We search 11 crystals that contain hafnium for a bulk modulus of 98.89 GPa, within 6.00 GPa. Candidates are calculated one by one with PET-OMat-S in UPET. Each candidate's formation energy, taken from earlier calculations:

```
candidate,formation energy (eV/atom)
HfV2WN2 (P4mm),-0.754
HfNb5C5 (Cm),-0.666
Hf2Ni8As3P (Amm2),-0.561
ZrHf (WC type),0.003
Hf2W2CN3 (P-6m2),-0.724
HfNiSiGe (P2_1/m),-0.403
Zr3Hf5Si8 (C2),-0.862
Hf4CN3 (C2/m),-1.649
HfCoNi (Imma),-0.421
Hf3WSi8 (Amm2),-0.386
Hf2NbMo3N6 (P-62m),-0.914
```

For crystals that contain hafnium, earlier results show that a higher formation energy mostly goes with a lower bulk modulus. This guides the choice.

We start with Hf2Ni8As3P, which gives 177.12 GPa.

Since the value is too high, the next candidate has a higher formation energy. That is ZrHf, with 0.003 eV/atom. Its result is 97.48 GPa.

This is the crystal we looked for.